# Picking out one of the crystals of four elements by its density

Which of 15 crystals of four elements has a density of 5.139 g/cm³, within 0.100 g/cm³? We calculate the density with Stillinger-Weber in LAMMPS, one candidate at a time. For each candidate, the table gives the known mean atomic mass.

<table>
<tr><th>candidate</th><th>mean atomic mass (u)</th></tr>
<tr><td>Zn3Cd2Te3Se2 (Cm)</td><td>96.2</td></tr>
<tr><td>Hg3TeSeS (Imm2)</td><td>140.1</td></tr>
<tr><td>Cd6Te3SeS2 (Cm)</td><td>100.0</td></tr>
<tr><td>Hg4Te2SeS (P1)</td><td>146.1</td></tr>
<tr><td>Zn5Cd3Se3S5 (Cm)</td><td>66.3</td></tr>
<tr><td>Cd3HgTeS3 (Cm)</td><td>95.2</td></tr>
<tr><td>Cd2Hg3Te4Se (Imm2)</td><td>141.6</td></tr>
<tr><td>ZnCdHgSe3 (C222)</td><td>102.5</td></tr>
<tr><td>Zn2Cd2TeSe3 (Pmm2)</td><td>90.0</td></tr>
<tr><td>ZnCd5Se4S2 (R3)</td><td>84.0</td></tr>
<tr><td>Zn4CdSe4S (R3m)</td><td>72.2</td></tr>
<tr><td>ZnCdTeSe (P3m1)</td><td>96.1</td></tr>
<tr><td>ZnCd4Te3Se2 (R3m)</td><td>105.6</td></tr>
<tr><td>Cd6TeSe2S3 (P3m1)</td><td>88.0</td></tr>
<tr><td>ZnCdHg2Te4 (Cm)</td><td>136.2</td></tr>
</table>

Earlier results for crystals of four elements show that those with a higher mean atomic mass mostly have a higher density. We use this to guide the choice.

We begin the search with ZnCdTeSe and obtain 5.732 g/cm³. Too high. A lower mean atomic mass should help, so we try ZnCd5Se4S2 (84.0 u) and get 5.398 g/cm³. Joining the last two results with a straight line, we expect the target near a mean atomic mass of 74.6 u. The nearest candidate left is Zn4CdSe4S, with 72.2 u. It yields 5.185 g/cm³. This crystal meets the requirement, and we end the search.